## Searching among crystals of two elements for a wanted density

My aim was to find a crystal among 9 crystals of two elements with a density of 1.7 g/cm³, allowing a deviation of 0.2 g/cm³. Each candidate was calculated separately with r2SCAN+D3(BJ) in VASP 6.6.1. Before calculating anything, I listed the known mean atomic mass of every candidate.

| candidate | structure | mean atomic mass (u) |
|---|---|---|
| As2O3 | Fdd2 | 39.6 |
| H4C5 | P2_1/c | 7.1 |
| CO2 | Cmce | 14.7 |
| InTe | P-1 | 121.2 |
| GaS | P-6m2 | 50.9 |
| LiCl | CsCl type | 21.2 |
| HgBr | I4/mmm | 140.2 |
| AlAs | zinc blende | 51.0 |
| BSe | P-3m1 | 44.9 |

Since earlier results for crystals of two elements show that a higher mean atomic mass mostly means a higher density, I used the mean atomic mass to decide where to look next.

The first candidate I calculated was H4C5, and its density came out as 1.3 g/cm³. To bring the result up, I went to CO2, which has a higher mean atomic mass (14.7 u). Its result was 1.8 g/cm³. This crystal is the one I was looking for, so the search ended there.